**Finding a wanted Debye temperature among crystals that contain niobium**

This search asks which of 10 crystals that contain niobium reaches a Debye temperature of 319.04 K, within 20.00 K. The Debye temperature is computed for a single candidate at each step, with PET-OMAD-S in UPET 0.3.1. Here is the volume per atom of each candidate, as found in earlier calculations.

```
candidate,structure,volume per atom (Å³)
HfNb7N8,Cmmm,10.615
Ta3NbP4,C2,15.478
NbMo2B6,R-3m,8.778
TaNb2V3N6,Amm2,9.437
TiTaNb2,Pmmm,17.216
NbWSiGe,Pmm2,15.729
ZrNbN2,Pmm2,11.316
NbPd3,I4/mmm,14.976
Nb3V3CN5,Cm,9.506
NbMoSi,P-62m,15.135
```

Among crystals that contain niobium, a larger volume per atom has mostly gone with a lower Debye temperature in earlier results, which helps us decide what to try.

Our first calculation is for TaNb2V3N6, and it gives a Debye temperature of 709.12 K. That is too high, so the next candidate should have a larger volume per atom: NbWSiGe, with 15.729 Å³. It gives 327.63 K. This crystal is the one we were looking for, and the search stops here.